Adjusting pressure in CdSe (zinc blende) until the mean nearest-neighbour distance matches the target

I am searching for the pressure that brings the mean nearest-neighbour distance of CdSe (zinc blende) to 2.605 Å, within 0.003 Å. Each run is a Stillinger-Weber calculation in LAMMPS. My runs have to be done at one of 0, 1, 2, 3 and 4 GPa.

I started at 0 GPa and got 2.620 Å.

So far the result is too high. I know that pressure usually brings the atoms closer together, so the next setting to try was 1 GPa. It gave 2.604 Å.

This is within tolerance, so the search ends after two runs.

Interpolated between the runs, the setting for exactly 2.605 Å is about 0.94 GPa.